# Lattice parameter c of Ta2C (CdI2 type) as a function of pressure

At which pressure does the lattice parameter c of Ta2C (CdI2 type) reach 4.864 Å, within 0.003 Å? PET-OMAD-S calculations in UPET are used to find out. Only 0, 3, 6 and 9 GPa can be used as settings for the runs.

We start at 0 GPa and obtain 4.901 Å.

The search moves to 6 GPa, because the value is too high and pressure usually shortens the lattice parameters. The result there is 4.864 Å.

This meets the target within the tolerance, which ends the search.